Which of the crystals of three elements has the wanted formation energy

Which of 11 crystals of three elements has a formation energy of -0.471 eV/atom, within 0.100 eV/atom? The formation energy is calculated for one candidate at a time, with PBE+U in VASP. Earlier calculations give the volume per atom of each candidate. The table lists them.

| candidate | structure | volume per atom (Å³) |
|---|---|---|
| RbCo2F5 | Imma | 15.88 |
| Ba3Cr2O7 | Cmce | 14.13 |
| Na14Ni2O9 | P-3 | 14.35 |
| ScMn4O8 | P6_3mc | 11.40 |
| Na2MnO2 | C2/c | 14.07 |
| CoCu6O4 | P4_2/nmc | 12.10 |
| Na3VF7 | P4/mbm | 14.02 |
| EuGa3Ni2 | Cmcm | 17.15 |
| Gd4AlCo | F-43m | 25.62 |
| EuCr4Tl8 | I4/mmm | 24.91 |
| TaCr3O8 | Pc | 10.82 |

Among crystals of three elements, earlier results link volume per atom and formation energy. A larger volume per atom mostly means a higher formation energy. We pick candidates on that basis. We begin with Na2MnO2 and get -1.697 eV/atom. The result is below the target. We pick a crystal with a larger volume per atom. This is EuGa3Ni2, at 17.15 Å³. It gives -0.492 eV/atom. This is the crystal we were looking for.